## Identifying a crystal with a given maximum zone-centre phonon frequency without LO shift among crystals of two elements

Among 15 crystals of two elements, the crystal with a maximum zone-centre phonon frequency without LO shift of 428.30 cm⁻¹, within 30.00 cm⁻¹, was searched for by calculating candidates individually with rVV10 in VASP.

For reference, the previously calculated mean nearest-neighbour distance of each candidate is given in the table.

| candidate | structure | mean nearest-neighbour distance (Å) |
|---|---|---|
| MoSe2 | P6_3/mmc | 2.5738 |
| CO2 | rutile | 1.1766 |
| YZn | CsCl type | 3.1042 |
| NbTe2 | R3m | 2.8427 |
| WS2 | P6_3/mmc | 2.4430 |
| NbRu | CsCl type | 2.7692 |
| MoTe2 | P6_3/mmc | 2.7699 |
| ZrTe2 | CdI2 type | 2.9421 |
| MoS2 | P6_3/mmc | 2.4362 |
| Sb2S3 | Pnma | 2.5681 |
| HfS2 | CdI2 type | 2.5674 |
| BP | Fmm2 | 1.8562 |
| SiS2 | P2_1/c | 2.1558 |
| HfSe2 | P6_3/mmc | 2.7283 |
| MgPd | CsCl type | 2.7704 |

Among crystals of two elements, earlier results show that a larger mean nearest-neighbour distance generally goes with a lower maximum zone-centre phonon frequency without LO shift. This trend guided the choice of candidates.

SiS2 was calculated first, with a maximum zone-centre phonon frequency without LO shift of 566.28 cm⁻¹.

With the result above the target, the search moved to MoS2, whose mean nearest-neighbour distance is larger at 2.4362 Å, and obtained 446.16 cm⁻¹.

As the value lies within the tolerance, this is the crystal sought, found after two runs.